# Search for a target mean nearest-neighbour distance among crystals of space group Pmmm that contain oxygen

Calculations with PET-OMat-S in UPET were used to find which of 13 crystals of space group Pmmm that contain oxygen has a mean nearest-neighbour distance of 2.049 Å, within 0.009 Å. We calculated one candidate at a time.

The table below gives the known mean atomic mass for each candidate.

| candidate | mean atomic mass (u) |
|---|---|
| Cr3GeO8 | 29.72 |
| Cr3SnO8 | 33.56 |
| TaV3O8 | 38.48 |
| HfV3O8 | 38.28 |
| HfNb2VO8 | 45.27 |
| Ti2NbVO8 | 30.63 |
| Nb3WO8 | 49.21 |
| BaSrZrHfO6 | 59.07 |
| Ba2Li3LaO7 | 42.03 |
| Cr3SiO8 | 26.01 |
| BaSrTiVO6 | 41.98 |
| HfTiMo2O8 | 45.52 |
| HfTi2NbO8 | 41.26 |

In earlier results for crystals of space group Pmmm that contain oxygen, crystals whose mean atomic mass is higher mostly have a larger mean nearest-neighbour distance. We rely on this trend when selecting candidates. For the first candidate, TaV3O8, the mean nearest-neighbour distance came out as 1.948 Å. The value was too low. The next candidate, HfTiMo2O8, has a higher mean atomic mass of 45.52 u, and it gave 2.028 Å. A straight line through the last two results puts the target at a mean atomic mass of about 47.37 u. Of the remaining candidates, Nb3WO8 comes nearest, at 49.21 u, and it gave 2.042 Å. It is therefore the crystal that was looked for. The search required three runs.